The search covers 10 lead-doped crystals, with the goal of a substitution energy of 1.163 eV within 0.200 eV. One candidate at a time is calculated with PBEsol, run in VASP. The table below gives the distance to the site's neighbours of each candidate, taken from earlier calculations.

```
candidate    crystal structure                                                                 defect  mean distance to neighbours (Å)
LiNb3O8                   Cmcm                                             Pb-doped, cell of 48 atoms                           2.3057
La4InTe3                I4/mmm                                             Pb-doped, cell of 32 atoms                           3.2185
Nb6AlGa                   Pm-3                                             Pb-doped, cell of 32 atoms                           2.9625
AlGa5Sb3As3                 R3                                             Pb-doped, cell of 24 atoms                           2.8414
Al2O3                     R-3c                                             Pb-doped, cell of 40 atoms                           2.2453
GaInN2                   I-42d                                             Pb-doped, cell of 32 atoms                           2.2025
AlNi2AuSb2                 R3m                                             Pb-doped, cell of 24 atoms                           2.5959
Al3Ga2InN6                P3m1                                             Pb-doped, cell of 36 atoms                           2.2911
ThGa2                   P6/mmm  Pb-doped, −0.75% biaxial strain in the (0001) plane, cell of 24 atoms                           2.5771
Ba4Bi3                   I-43d                                             Pb-doped, cell of 28 atoms                           3.7302
```

Earlier results for lead-doped crystals show that those with a larger distance to the site's neighbours mostly have a lower substitution energy. This trend guides the choice of the next candidate. We begin with Pb-doped Al2O3, for which the calculation gives 8.492 eV. To bring the value down toward the target, we move to a larger distance to the site's neighbours with Pb-doped Ba4Bi3, whose distance to the site's neighbours is 3.7302 Å. Its result is 1.098 eV. This crystal is therefore the one that was looked for, and the search ends here.